Among 10 crystals that contain indium, one with a bulk modulus of 70.69 GPa is wanted. Results within 6.00 GPa count as a match. The bulk modulus comes from SevenNet-0 calculations in SevenNet 0.13.0, done for one candidate after another. Earlier calculations give the mean nearest-neighbour distance for every candidate. We collect them in the following table.

| candidate | mean nearest-neighbour distance (Å) |
|---|---|
| In2Au3SnBi3 (P3m1) | 2.94 |
| ScInCu2O4 (P-3m1) | 1.93 |
| AlIn4Sb5 (I-4) | 2.79 |
| YAlInN3 (P3m1) | 2.26 |
| Sc2Al3InCd3O12 (Cm) | 2.00 |
| Ga3InN4 (Pm-3m) | 2.22 |
| AlIn3C2O2 (P3m1) | 2.11 |
| Cs3RbLi2In2Cl12 (R3m) | 2.79 |
| Ce2InO2 (I4/mmm) | 2.57 |
| LiInSn2O6 (R3) | 2.08 |

We use a trend to guide the search. For crystals that contain indium, earlier results link a larger mean nearest-neighbour distance to a lower bulk modulus in most cases.

1. The search begins with LiInSn2O6. Its bulk modulus is 112.57 GPa.
2. This result is too high. So the next candidate should have a larger mean nearest-neighbour distance. I chose YAlInN3, with a mean nearest-neighbour distance of 2.26 Å. It gives 181.32 GPa.
3. Against the rule of thumb, YAlInN3 moved the result away from the target. This shows that the mean nearest-neighbour distance is not all that counts. The search is not finished yet. Since the value is too high, the search moves to a larger mean nearest-neighbour distance. The next candidate is AlIn4Sb5, with 2.79 Å. It gives 39.50 GPa.
4. A straight line through the last two results puts the target at a mean nearest-neighbour distance of about 2.67 Å. Of the remaining candidates, Ce2InO2 comes nearest, with 2.57 Å. It gives 72.60 GPa.

The result lies within the tolerance. This crystal is the answer, found after four runs.